Finding the strain along [100] under uniaxial stress that gives B3AsP2 (I-4m2) the wanted volume per atom

Which strain along [100] under uniaxial stress gives B3AsP2 (I-4m2) a volume per atom of 12.030 Å³, within 0.009 Å³? Calculations with LDA in Quantum ESPRESSO settle this. We can run the calculations only at -1, -0.5, 0, +0.5 and +1 %.

We start at 0 % and get 11.992 Å³.

With the value too low, we turn to +1 %, because stretching a crystal usually gives it more volume. This run gives 12.080 Å³.

A straight line through the last two runs reaches the target at about +0.43 %. The nearest available setting is +0.5 %, which gives 12.036 Å³.

The result falls within the tolerance, and we stop after three runs.